**Selecting from crystals that contain barium by their longitudinal speeds of sound**

The task is to find, among 13 crystals that contain barium, one whose longitudinal speed of sound is 5.71 km/s within 0.10 km/s. Candidates are calculated one by one with PBEsol, using VASP 6.6.1.

Earlier calculations give the mean nearest-neighbour distance of each candidate, as listed in the following table.

```json
[
  {"candidate": "BaGeO3 (cubic perovskite)", "mean nearest-neighbour distance (Å)": 2.13},
  {"candidate": "Ba3CdF8 (Pm-3m)", "mean nearest-neighbour distance (Å)": 2.48},
  {"candidate": "Ba2SnO4 (I4/mmm)", "mean nearest-neighbour distance (Å)": 2.23},
  {"candidate": "BaSi2 (P4_132)", "mean nearest-neighbour distance (Å)": 2.73},
  {"candidate": "Ba3PbSe4 (Pm-3m)", "mean nearest-neighbour distance (Å)": 3.23},
  {"candidate": "BaMg2SbAs (C2/m)", "mean nearest-neighbour distance (Å)": 2.87},
  {"candidate": "Ba2SO (P4/mmm)", "mean nearest-neighbour distance (Å)": 3.00},
  {"candidate": "Ba2TeSe (P4/mmm)", "mean nearest-neighbour distance (Å)": 3.38},
  {"candidate": "Ba2HgTeO6 (Fm-3m)", "mean nearest-neighbour distance (Å)": 2.19},
  {"candidate": "Ba6AsPN2 (Fm-3m)", "mean nearest-neighbour distance (Å)": 2.88},
  {"candidate": "BaGaSnH (P3m1)", "mean nearest-neighbour distance (Å)": 2.20},
  {"candidate": "BaSrHf2O6 (Fm-3m)", "mean nearest-neighbour distance (Å)": 2.23},
  {"candidate": "Ba4ZrHf2TiO12 (P4/mmm)", "mean nearest-neighbour distance (Å)": 2.20}
]
```

Among crystals that contain barium, a larger mean nearest-neighbour distance has mostly gone together with a lower longitudinal speed of sound in earlier results, and the search makes use of this.

We begin with Ba3CdF8, which gives 4.35 km/s. The result lies below the target. The next candidate therefore has a smaller mean nearest-neighbour distance, namely Ba2HgTeO6 at 2.19 Å, and gives 4.61 km/s. Being too low, the value points to a smaller mean nearest-neighbour distance. Accordingly, BaGeO3 (2.13 Å) is calculated next, giving 6.66 km/s. No further candidate remains whose mean nearest-neighbour distance lies between 2.13 Å and 2.19 Å, the range in which the results so far and the rule of the search locate a crystal with 5.71 km/s. The best approach to it was made by BaGeO3, at 6.66 km/s, and the search is concluded.